**Choosing the strain along [001] under uniaxial stress that gives NbAlO4 (Cmmm) a target minimum direct gap**

Here is a search problem. For NbAlO4 (Cmmm), at which strain along [001] under uniaxial stress does the minimum direct gap come to 1.43 eV within 0.01 eV? The runs use PBE in SIESTA 5.4.2. For this exercise, a calculation can be done at 0, +1, +2 and +3 %, but not in between or beyond these values.

Run one is at 0 % and yields 1.31 eV. We began at one end of the range and got a value below the target. The search can only continue in one direction now. Trying +1 % gives 1.36 eV.

Using a linear estimate through the last two points gives about +2.4 %. The nearest setting is +2 %, and there the value is 1.39 eV. A linear estimate from the last two runs puts the target at roughly +3.3 %. The nearest setting we can use is +3 %, which gives 1.43 eV. We are within the tolerance now, and the search stops.